In this example we ask at which biaxial strain in the (0001) plane the mean nearest-neighbour distance of V2C (CdI2 type) reaches 2.024 Å, within 0.001 Å. We answer the question with calculations using r2SCAN in the unnamed plane-wave code. The available settings are limited to 0, +0.75, +1.5 and +2.25 %, and the answer must be sought among these.

At +2.25 %, the calculated value is 2.037 Å. The current value is too high. From physics we expect the following: stretching a crystal usually moves its atoms apart. Following this, we continue with +1.5 % and obtain 2.030 Å. A linear estimate from the last two runs places the target near +0.86 %. The closest setting we can use is +0.75 %, and there the result is 2.024 Å. The result meets the target of 2.024 Å within the tolerance, and no further runs are needed.